The biaxial strain in the (001) plane at which W3MoO12 (Pmm2) reaches a chosen mean nearest-neighbour distance

At which biaxial strain in the (001) plane does W3MoO12 (Pmm2) have a mean nearest-neighbour distance of 1.823 Å, within 0.001 Å? To find out, we run PBE calculations in VASP 6.6.1 at several settings. Calculations are available only at -2.4, -1.6, -0.8 and 0 %, so the answer has to be chosen from among these settings.

Starting at 0 %, the result is 1.831 Å.

The result up to now is too high. It is known that stretching a crystal usually moves its atoms apart, so the setting should be changed in that sense, and we therefore try -1.6 %, obtaining 1.816 Å.

A linear estimate based on the last two runs gives about -0.85 %. The nearest possible setting, -0.8 %, yields 1.823 Å.

This meets the target of 1.823 Å within the tolerance, which ends the search.